## The density of NbAl3 (I4/mmm) as a function of pressure

For NbAl3 (I4/mmm), the pressure is sought at which the density equals 5.02 g/cm³ to within 0.02 g/cm³. The calculations employ r2SCAN and were run in the unnamed code. The available settings are limited to 0, 5, 10 and 15 GPa, and calculations at intermediate values are not possible.

The initial run was made at 0 GPa and produced 4.58 g/cm³. Because pressure raises the density, a value that is too low indicates which side of the range to pursue. The run at 10 GPa was chosen on that basis and yields 4.88 g/cm³.

A straight line through the last two runs reaches the target at about 14.7 GPa. The nearest available setting is 15 GPa, which gave 5.02 g/cm³. This value agrees with the target of 5.02 g/cm³ within the tolerance, and the search ends here.